Density target across crystals of space group P6_3/mmc

Search across 11 crystals of space group P6_3/mmc. Target density: 7.6 g/cm³ ± 0.2 g/cm³. Each candidate is run with r2SCAN in VASP 6.6.1.

Known mean atomic mass for each candidate:

```
candidate   mean atomic mass (u)
Ba3CaNb2O9                    52
AlInO3                        38
Mg3Sc                         29
ScCd3                         96
CaCN2                         20
MgAl3                         26
SrCuSb                        91
SrAl2As2                      58
Zr2InB                        77
LiSe                          43
ZnPb3                        172
```

For crystals of space group P6_3/mmc, a higher mean atomic mass has mostly gone with a higher density in earlier results. That trend steers the selection.

First candidate: Mg3Sc. Density: 1.9 g/cm³.

The result is below target, so ScCd3, with a higher mean atomic mass of 96 u, is next. It gives 7.5 g/cm³.

Match found after two runs: this is the crystal that was sought.